At which pressure does the lattice parameter a of Si3Ge (R3m) reach 3.866 Å, within 0.003 Å? We answer this with Tersoff calculations in LAMMPS. Our setup supports runs at 0, 1, 2, 3 and 4 GPa only.

A first run at 2 GPa returns 3.853 Å.

Because pressure usually shortens the lattice parameters, a result that is too low points to 1 GPa as the next setting. That run gives 3.866 Å.

This lies within the tolerance of the target, so the search ends here.